### Finding the strain along [001] under uniaxial stress that gives Zr2Hf3N5 (C2/m) a target density

We look for the strain along [001] under uniaxial stress at which Zr2Hf3N5 (C2/m) has a density of 11.107 g/cm³, within 0.008 g/cm³, using PBE calculations in Quantum ESPRESSO 7.5. Calculations are available only at the following settings: -2.4, -1.6, -0.8 and 0 %.

The search begins at 0 %, with a result of 11.012 g/cm³. The value so far is too low. Since stretching a crystal usually lowers its density, the next run moves to -0.8 %, which gives 11.060 g/cm³. Drawing a straight line through the last two results puts the target near -1.58 %. At the nearest setting, -1.6 %, the result is 11.111 g/cm³. The search is complete, since the result now meets the target of 11.107 g/cm³ within the tolerance. It used three runs.